The aim is to find the share of Si replaced by Sn that brings the lattice parameter b of Ti3TaSi4 (Pmmm) to 4.3626 Å, with a tolerance of 0.0090 Å. Runs were done with PBEsol in VASP. Runs can only be performed at the following settings: 0, 6.25, 12.5 and 25 %.

The first run, at 0 %, gives 4.3144 Å.

6.25 % was taken next, giving 4.3567 Å. This follows because the first run, made at an extreme setting, was too low, so only settings on one side were left.

This falls within the tolerance, so the search is complete after two runs.